I tried to identify which of 16 crystals that contain aluminium has a volume per atom matching 16.3 Å³ within 0.7 Å³. For this I ran PBE calculations in VASP, one candidate at a time.

I started from the known mean atomic mass of the candidates, listed below.

```
candidate	structure	mean atomic mass (u)
ScAlN2	P-3m1	25.0
Al3S4I	Pm	42.0
Ba3AlP	Pm-3m	94.0
Al4GaRu2	P-6m2	54.3
AlAs3	P6_322	62.9
LiAl2O3	P-3m1	18.2
AlB2As3	P1	45.6
Al2H3	R-3m	11.4
Al3Sb2P	P4mm	59.2
ZrAl2N3	P-6m2	31.2
ZrAl5N6	P-3m1	25.8
Al3BN2	I-4m2	20.0
Al2BP3	P6_3mc	26.3
Al2PO	P-6m2	25.2
Al2NF3	P-3m1	20.8
Y3AlN4	I4/mmm	43.7
```

For crystals that contain aluminium, earlier results suggest that the volume per atom is mostly larger when the mean atomic mass is higher. I used this rule to pick candidates. My first calculation was for Ba3AlP, with a result of 47.6 Å³. Because the result was too high, I looked for a lower mean atomic mass and chose ScAlN2 at 25.0 u. I got 10.2 Å³. I drew a straight line through my last two results, which reaches the target at a mean atomic mass of roughly 36.3 u. I therefore chose ZrAl2N3, whose mean atomic mass is 31.2 u, and got 10.1 Å³. The result for ZrAl2N3 moved away from the target, against the rule of thumb, so the mean atomic mass is clearly not all that matters. I continued the search anyway. Since the result was below the target, I moved to a higher mean atomic mass and tried Y3AlN4 (43.7 u), which gave 13.5 Å³. A straight line through the last two results puts the target at a mean atomic mass of about 54.0 u. Of the candidates left, Al4GaRu2 (54.3 u) comes nearest, and it gave 16.2 Å³. I took this crystal as the answer, having made five runs.